The question here is at which strain along [010] under uniaxial stress the minimum direct gap of SiGeN2O (Cm) reaches 3.424 eV, within 0.020 eV. I answered it with PBE calculations in SIESTA. We were limited to runs at -3, -1.5, 0, +1.5 and +3 %.

I started at 0 %. This gives 3.273 eV. This value is too low. One run does not show which way to go. So a second run is made at -1.5 %. It gives 3.348 eV. A straight line through the last two runs reaches the target at about -3.0 %. The nearest available setting is -3 %. It gives 3.413 eV. The target of 3.424 eV is met within the tolerance. The search took three runs.